Runs with PBEsol in the unnamed code are used to pin down the share of Ag replaced by Cu at which the longitudinal speed of sound of AgBr (zinc blende) equals 2.795 km/s, to within 0.040 km/s. The set-up allows 0, 25, 50, 75 and 100 % only, so any answer has to come from one of these.

The first run, at 25 %, gives 2.947 km/s. The value is above the target. With only one point the direction is unknown, so we try 0 %, which gives 2.780 km/s. That is near enough to 2.795 km/s. Search finished after two runs.